## Searching crystals that contain niobium for a wanted Drude plasma energy

Which of 8 crystals that contain niobium has a Drude plasma energy of 8.758 eV, within 0.200 eV? To find out, we calculate the Drude plasma energy with r2SCAN in the unnamed code, one candidate at a time.

For each candidate, the volume per atom is known from previous calculations. These values are collected here.

```
candidate  structure  volume per atom (Å³)
NbSiC2           R3m                12.301
TiNb2CN2        Amm2                10.736
Nb2VCN2         Amm2                10.306
NbNi2Si2      I4/mmm                12.762
TaNb2CN2        Amm2                11.027
NbPd2           Immm                15.575
Nb2Mo         I4/mmm                17.116
Ta3Nb          Fm-3m                18.042
```

To choose among the candidates, we relied on a trend seen in earlier results for crystals that contain niobium: a larger volume per atom mostly goes with a higher Drude plasma energy. We begin the search with Nb2Mo and obtain a Drude plasma energy of 7.462 eV. Since we are below the target, we look for a larger volume per atom. For Ta3Nb it is 18.042 Å³, and the result is 8.848 eV. This crystal fulfils the target of 8.758 eV. It is the one we were looking for, found after two runs.